## Crystals that contain hydrogen with a given maximum zone-centre phonon frequency without LO shift

Target: a maximum zone-centre phonon frequency without LO shift of 1449.2 cm⁻¹ (within 100.0 cm⁻¹) among 10 crystals that contain hydrogen. Candidates are calculated one at a time with SevenNet-l3i5+D3(BJ) using SevenNet 0.13.0. Earlier calculations give the mean nearest-neighbour distance of each candidate, listed below.

```
candidate,mean nearest-neighbour distance (Å)
KNaH2O2 (Pm),1.468
Cs2CaH2Cl2 (P4/mmm),2.766
Na2InH4IO4 (P4/nmm),1.445
Na2CaH2Cl2 (P4/mmm),2.534
LaH2F (P6/mmm),2.331
Li3AgH4 (R-3m),2.031
CsNaH2O2 (Pm),1.504
CeCuSiH (P-3m1),2.115
NaAgHI (P4mm),2.582
LiNbSbHO6 (R3),1.755
```

Among crystals that contain hydrogen, a larger mean nearest-neighbour distance has mostly gone with a lower maximum zone-centre phonon frequency without LO shift in earlier results. The choice of the next candidate relies on this, within crystals that contain hydrogen only. First candidate: CsNaH2O2, giving 3723.5 cm⁻¹. The result exceeds the target. Next is LaH2F, whose mean nearest-neighbour distance is larger at 2.331 Å, and it gives 1507.0 cm⁻¹. The value lies within the tolerance, so this crystal is the answer to the search.